Using PBEsol in VASP, I searched for the thickness of a film with (110) faces at which SnP (I4mm) has a mean nearest-neighbour distance of 2.6366 Å, within 0.0010 Å. My runs can be set up at 5.4, 8.1, 10.8 and 13.5 Å and nowhere else.

The first run, at 8.1 Å, gives 2.6204 Å. Too low, but from one run alone I could not tell which way to move. A second run at 13.5 Å gives 2.6168 Å. Wrong direction. On the other side, at 5.4 Å, the result is 2.6367 Å. With this result the search is finished, after three runs in total.

The table below lists all runs described above, in the order in which I made them.

```
thickness (Å)  mean nearest-neighbour distance (Å)
8.1                                         2.6204
13.5                                        2.6168
5.4                                         2.6367
```